Share of Ga replaced by Al needed for the target density of states near the Fermi level of Ga2PN (P4/mmm)

At which share of Ga replaced by Al does the density of states near the Fermi level of Ga2PN (P4/mmm) come to 0.322 states/eV per atom, within 0.009 states/eV per atom? We answer this with LDA (VWN) calculations in FLEUR. All calculations use structures relaxed with r2SCAN. Only the settings 0, 25, 50, 75 and 100 % are available for runs.

We start at 100 % and obtain 0.190 states/eV per atom. Since the first run, at an extreme setting, came out too low, settings on only one side are left. Next: 50 %, giving 0.322 states/eV per atom. The result meets the target of 0.322 states/eV per atom within tolerance, and the search is complete.